Target: a density of 10.37 g/cm³, within 0.08 g/cm³, for Mo (bcc). Setting varied: share of Mo replaced by Nb. Method: PBEsol in VASP 6.6.1. Calculations are available only at 0, 25, 50, 75 and 100 %.

The first run, at 50 %, gives 9.62 g/cm³.

One run cannot show the direction for a value below the target. A run at 75 % is added and gives 9.26 g/cm³.

The direction was wrong. At 0 %, on the other side, the value is 10.37 g/cm³.

The result lies close enough to 10.37 g/cm³, within the tolerance, and the search is complete.